Setting biaxial strain in the (001) plane for a target band gap in C (diamond)

The question is at which biaxial strain in the (001) plane the band gap of C (diamond) reaches 3.208 eV, within 0.060 eV. Calculations with AM05 in Elk answer it. Relaxation of the structures was done separately, with PBEsol. The permitted settings are 0, +1.2, +2.4 and +3.6 %. Runs at other settings are not possible.

Starting at +3.6 % gives a value of 2.833 eV. The opening run used the extreme setting at one end. Its value lay below the target. The remaining candidates all lie on one side of it. Of these, +1.2 % comes next. It yields 3.627 eV. A straight line through the last two runs reaches the target at about +2.5 %. The nearest available setting is +2.4 %. It gives 3.220 eV. The tolerance is met. The search is complete after three runs.

The table below lists all runs in the order in which they were made.

```
strain (%)	band gap (eV)
3.6	2.833
1.2	3.627
2.4	3.220
```